The aim is to find the biaxial strain in the (0001) plane at which the in-plane stress of MgHgS2 (R3m) reaches -1.56 GPa, within 0.30 GPa. This is determined with PET-MAD-S 1.6 calculations in UPET. Runs are available at -3, -1.5, +1.5 and +3 % and at no intermediate or further settings.

The first calculation is done at -3 % and gives -2.97 GPa. Because more stretching needs more tensile stress, a value that is too low indicates which side to search. The next setting was +1.5 %, and the result was 1.36 GPa. Drawing a straight line through the last two points puts the target near -1.5 %. The run at -1.5 %, the nearest available setting, gives -1.48 GPa. This is sufficiently close to the target of -1.56 GPa, so the search ends after three runs.